# Setting the shortest interatomic distance of ZrSi (rock salt) by adjusting the pressure

Target: a shortest interatomic distance of 2.678 Å for ZrSi (rock salt), within 0.003 Å. The pressure is varied in PBEsol runs with the unnamed plane-wave code. We can run at -2, -1, 0, 3, 7, 15, 50, 75 and 100 GPa only.

First run at 7 GPa: 2.624 Å.

Pressure usually brings the atoms closer together. With the current value too low, the next setting is -1 GPa, which yields 2.678 Å. This is within tolerance of the target, so the search ends.